The target is a Fermi velocity of 7.516 ×10⁵ m/s for TiN (rock salt), with a tolerance of 0.010 ×10⁵ m/s. We vary the strain along [110] under uniaxial stress and compute each setting with LDA in CP2K 2026.2. Runs are possible only at -0.75, 0, +0.75 and +1.5 %, and the search therefore stays within this set.

We begin with a run at 0 %. It gives 7.546 ×10⁵ m/s. Too high. A single run gives no direction, so we add a run at +0.75 %, which yields 7.491 ×10⁵ m/s. No setting meets the tolerance. The results for 0 % and +0.75 %, which are neighbours, bracket the target of 7.516 ×10⁵ m/s. We report +0.75 %, with 7.491 ×10⁵ m/s, as the closest, and linear interpolation places the target near +0.41 %.